## Finding the pressure at which MoS2 (R3m) reaches a chosen band gap

This part asks at which pressure the band gap of MoS2 (R3m) comes to 0.731 eV, with a tolerance of 0.007 eV. To answer this, calculations were run with PBE+D3(BJ) in VASP. Calculations can only be carried out at the following settings: 0, 0.5, 1, 1.5 and 2 GPa.

A first run is made at 1.5 GPa, and it gives 0.658 eV. So far the value is too low, and one run cannot tell which way to go. The second run, at 2 GPa, gives 0.626 eV. Following a straight line through the last two points, the target should be reached at about 0.36 GPa. At 0.5 GPa, the closest setting available, the result is 0.730 eV. This result is close enough to the target of 0.731 eV, and the search stops after three runs.